We look for the pressure that brings the minimum direct gap of SrS (rock salt) to 4.424 eV, within 0.010 eV, using G0W0@PBE calculations in VASP 6.6.1. All calculations start from crystal structures that r2SCAN has already relaxed. We can compute the crystal only at 0, 1.5, 3 and 6 GPa.

Starting at 6 GPa, we get 4.230 eV.

The search starts at an extreme setting, and the value there is too low. That leaves only one direction to go. Setting 1.5 GPa comes next and yields 4.428 eV.

This result lies close enough to the target of 4.424 eV, and the search ends after two runs.